## Density of ZrC (rock salt) as a function of share of Zr replaced by Ta

Goal: find the share of Zr replaced by Ta at which the density of ZrC (rock salt) equals 12.401 g/cm³ to within 0.400 g/cm³. Method: PET-OMAD-S calculations in UPET 0.3.1. For this question, the set of allowed settings is fixed: 0, 25, 50, 75 and 100 %.

The first setting tried is 0 %, which gives 6.739 g/cm³. The result of the first run, made at the edge of the range of settings, was below the target. This leaves settings on one side only. Of these, 25 % is run next, with the result 8.575 g/cm³. The linear estimate from the last two runs is about 77 %. At 75 %, the nearest available setting, the result is 12.540 g/cm³. This result is within the tolerance, and the search ends after three runs.